The search covers 10 crystals that contain aluminium. Goal: a minimum direct gap of 0.40 eV, within 0.10 eV. Each candidate is run separately with PBEsol in Quantum ESPRESSO.

Below, the mean nearest-neighbour distance of each candidate, taken from earlier calculations.

```
candidate   structure  mean nearest-neighbour distance (Å)
ScAl2GaN4         I-4                               1.9296
Al2InP3          P3m1                               2.3881
AlAuO2           R-3m                               1.9678
Al2GaSb2As      I-4m2                               2.5666
Al3P2N           Imm2                               2.0656
NbAlO4           Pnc2                               1.8862
ScAl2InN4         I-4                               1.9576
Al4GaAs5          R3m                               2.4575
ScAl4GaN6        P3m1                               1.9148
Sc2AlGaS5O         Cm                               2.2430
```

Among crystals that contain aluminium, those with a larger mean nearest-neighbour distance mostly have a smaller minimum direct gap, according to earlier results. The choice follows that. The first candidate is ScAl2InN4. Its minimum direct gap comes out as 2.75 eV. Above target, so Al2InP3 is chosen for its larger mean nearest-neighbour distance of 2.3881 Å. It yields 1.83 eV. Too high. A crystal with a larger mean nearest-neighbour distance comes next: Al2GaSb2As, at 2.5666 Å. It gives 0.39 eV. That matches 0.40 eV within the tolerance, so this is the crystal.